The share of Te replaced by S is sought at which ZnTe (zinc blende) has a density of 5.421 g/cm³ (tolerance 0.070 g/cm³). Runs are done with PBE in GPAW. Runs can only be made at the following settings: 0, 25, 50, 75 and 100 %.

The initial calculation is made at 100 % and returns 4.011 g/cm³. Setting 50 % was chosen next. The first run, at the end of the available range, had given a value below the target, which leaves only settings on one side. The run with 50 % gives 4.916 g/cm³.

A straight line through the last two runs reaches the target at about 22 %. The nearest available setting, 25 %, gives 5.226 g/cm³. A straight line through the two latest points meets the target near 9 %, so 0 % is chosen. Result: 5.463 g/cm³. This agrees with the target within tolerance, which ends the search.

All runs from this section are given below in order of execution.

| share replaced (%) | density (g/cm³) |
|---|---|
| 100 | 4.011 |
| 50 | 4.916 |
| 25 | 5.226 |
| 0 | 5.463 |